## A wanted Fermi velocity among crystals with the Heusler structure that contain palladium

Among 11 crystals with the Heusler structure that contain palladium, which one comes to a Fermi velocity of 9.10 ×10⁵ m/s, within 0.20 ×10⁵ m/s? To find out, LDA calculations are run in Quantum ESPRESSO 7.5, one crystal at a time.

For each candidate, the volume per atom is already available from earlier work. The table lists them.

| candidate | volume per atom (Å³) |
|---|---|
| Li2AgPd | 12.884 |
| ScAlPd2 | 15.194 |
| LiPd2Ge | 13.024 |
| HfInPd2 | 16.700 |
| HfGaPd2 | 15.500 |
| YPd2Sn | 18.213 |
| ScPd2Sn | 16.612 |
| LiHfPd2 | 15.162 |
| Li2AuPd | 12.646 |
| ScGaPd2 | 15.108 |
| YInPd2 | 18.128 |

Earlier results for crystals with the Heusler structure that contain palladium show that those with a larger volume per atom mostly have a lower Fermi velocity. This guides the choice of the next candidate.

The first candidate is ScAlPd2, with a Fermi velocity of 6.36 ×10⁵ m/s.

Below the target. Next is Li2AgPd, with a volume per atom of 12.884 Å³, which is smaller. The calculation gives 9.77 ×10⁵ m/s.

From the last two results, a straight line meets the target at a volume per atom of roughly 13.338 Å³. Among those left, LiPd2Ge is nearest with 13.024 Å³, and its result is 7.26 ×10⁵ m/s.

No crystal was found. Over three runs, the results narrowed the expected volume per atom to the range from 12.884 Å³ to 13.024 Å³, and the rule used for the search points to the same range. None of the remaining candidates has a volume per atom there. Li2AgPd came closest, with 9.77 ×10⁵ m/s.